Using PBEsol in VASP, we calculate the Poisson's ratio of ZrB2 (P6/mmm) at several settings of the share of Zr replaced by Nb, looking for the one that gives 0.1876 within 0.0040. Runs are available at 0, 33.3, 66.7 and 100 % and at no other settings.

A first calculation at 0 % yields 0.1338. The value from the first run, made at the end of the range, is too low. The remaining settings all lie on one side, so 33.3 % comes next. It yields 0.1598. The straight line through our last two points crosses the target near 69 %. Running at 66.7 %, the closest setting, gives 0.1863. This lies within the tolerance, so we are done.